Screening crystals that contain mercury for a set bulk modulus

Among 12 crystals that contain mercury, we are looking for one whose bulk modulus is 56.5 GPa, to within 0.9 GPa. Each candidate is calculated in turn with Stillinger-Weber in LAMMPS.

The table below gives the mean nearest-neighbour distance for each candidate, taken from earlier calculations.

| candidate | structure | mean nearest-neighbour distance (Å) |
|---|---|---|
| Cd3Hg3Te5Se | P3m1 | 2.75 |
| CdHg4S5 | P3m1 | 2.53 |
| Cd3HgTe2Se2 | Pm | 2.67 |
| Hg3TeS2 | I-4m2 | 2.59 |
| ZnHg2Se3 | I-4m2 | 2.55 |
| Zn2CdHg3Te6 | P1 | 2.70 |
| Cd3Hg3Te2SeS3 | P31m | 2.58 |
| Zn3Cd2HgS6 | P1 | 2.39 |
| Cd4HgSe5 | Cm | 2.62 |
| Cd7HgTe2Se6 | Amm2 | 2.64 |
| Cd2Hg2Te3Se | P3m1 | 2.74 |
| Hg4Te2SeS | Cm | 2.63 |

When choosing among crystals that contain mercury, it helps that a larger mean nearest-neighbour distance has mostly gone with a lower bulk modulus in earlier results for such crystals. We let this guide the search.

Starting with Cd7HgTe2Se6, we find a bulk modulus of 49.9 GPa.

We are too low, which points to a crystal with a smaller mean nearest-neighbour distance. With 2.55 Å, ZnHg2Se3 fits, and it gives 55.9 GPa.

That makes this crystal the one we wanted, and the search is done.